The biaxial strain in the (0001) plane is sought at which SiC (P6_3mc) has a density of 3.382 g/cm³ within 0.009 g/cm³. Each run is an LDA calculation in Quantum ESPRESSO 7.5. Calculations are available only at -1.5, -0.75, 0, +0.75 and +1.5 %.

At 0 %, the first result is 3.286 g/cm³. With the value too low and given that stretching a crystal usually lowers its density, the next run uses -1.5 %. It gives 3.376 g/cm³. This meets the target within the tolerance, and no further runs are needed.